For HfPtTe4 (P2/m) we set out to find the pressure at which its density reaches 9.032 g/cm³, within 0.050 g/cm³, by calculation with r2SCAN+D3(BJ) in VASP 6.6.1. The calculations could only be carried out at 0, 1, 2 and 4 GPa, so the answer has to be read from these settings.

The first run, at 0 GPa, gave 8.465 g/cm³. Since pressure raises the density, and the value found so far was too low, the search shifted to 1 GPa, where the result was 8.760 g/cm³. Drawing a straight line through the two most recent results puts the target near 1.9 GPa. We therefore chose 2 GPa, which is as close as the settings allow, and found 9.003 g/cm³. The target of 9.032 g/cm³ is therefore met at 2 GPa, where the value is 9.003 g/cm³, and three runs were needed to get there.

The table below lists all runs described so far, in the order in which they were made.

| pressure (GPa) | density (g/cm³) |
|---|---|
| 0 | 8.465 |
| 1 | 8.760 |
| 2 | 9.003 |